**Selecting one of the crystals that contain phosphorus by its band gap**

This memo covers a search through 9 crystals that contain phosphorus for a band gap of 1.09 eV, with a tolerance of 0.04 eV. I run PW91 calculations in GPAW on one candidate at a time. The crystal structures were relaxed beforehand with PBEsol. I start from the mean atomic mass, which is available for all candidates:

| candidate | mean atomic mass (u) |
|---|---|
| AlInAsP (Pm) | 61.9 |
| Al4Sb3P (Pmm2) | 63.0 |
| Al4Ga4As5P3 (Pm) | 53.4 |
| AlGa4P5 (I-4) | 46.1 |
| In3As2P (P3m1) | 87.5 |
| Al2GaInAs3P (Amm2) | 61.8 |
| Ga2In4As5P (Cm) | 83.7 |
| GaIn4Sb3P2 (Cm) | 95.6 |
| SnPbPF (Amm2) | 94.0 |

Earlier results for crystals that contain phosphorus show that those with a higher mean atomic mass mostly have a smaller band gap. This relation guides the choice among the candidates.

The first calculation, for GaIn4Sb3P2, gives a band gap of 0.00 eV.

Since the result is below the target, I picked a crystal with a lower mean atomic mass: Al4Sb3P, at 63.0 u. It gives 0.63 eV.

The value lies below the target, which points to a lower mean atomic mass. The next candidate is Al4Ga4As5P3, with 53.4 u, and it yields 1.10 eV.

This is the crystal I was looking for, so the search ends here.